r2SCAN calculations in the unnamed code, one candidate at a time, seek a density of states near the Fermi level of 0.41 states/eV per atom (within 0.04 states/eV per atom) among 13 films with (10-10) faces.

Earlier calculations give the following values of mean nearest-neighbour distance for the candidates:

```
candidate	crystal structure	film	mean nearest-neighbour distance (Å)
ZrHfSn(10-10)	P-62m	13.3 Å	2.91
Ti3Mo3As2N4(10-10)	–	7 Å, As at the surface	2.17
Ti3Sn(10-10)	P6_3/mmc	15.2 Å	2.87
ZrN(10-10)	–	8 Å, Zr at the surface	2.23
Ti4Ta(10-10)	–	13 Å, Ta at the surface	2.71
NbS(10-10)	NiAs type	16.9 Å	2.46
Nb2AlC(10-10)	P6_3/mmc	13.4 Å	2.32
Co2PdSi6(10-10)	P-3m1	13.1 Å	2.28
TiS(10-10)	–	8 Å, S at the surface	2.38
Ti3Al2Mo(10-10)	P-3m1	15.4 Å	2.68
WB3(10-10)	R-3m	4.5 Å	1.79
Zr2HfN3(10-10)	–	8 Å, Hf at the surface	2.22
Ti3CN2(10-10)	P-3m1	5.2 Å	1.93
```

Among films with (10-10) faces, those with a larger mean nearest-neighbour distance have mostly had a higher density of states near the Fermi level in earlier results, and the choice of candidates follows this.

1. Starting with ZrHfSn(10-10) gives 0.78 states/eV per atom.
2. To bring the value down, TiS(10-10) with a smaller mean nearest-neighbour distance (2.38 Å) is calculated next: 0.96 states/eV per atom.
3. The result for TiS(10-10) moved away from the target, against the rule of thumb, so mean nearest-neighbour distance is not all that counts. The search goes on. To bring the value down, WB3(10-10) with a smaller mean nearest-neighbour distance (1.79 Å) is calculated next: 0.34 states/eV per atom.
4. By a straight line through the last two results, the target lies at a mean nearest-neighbour distance of about 1.86 Å. Ti3CN2(10-10) (1.93 Å) is nearest and yields 0.43 states/eV per atom.

The result is within the tolerance, and this crystal is the one sought.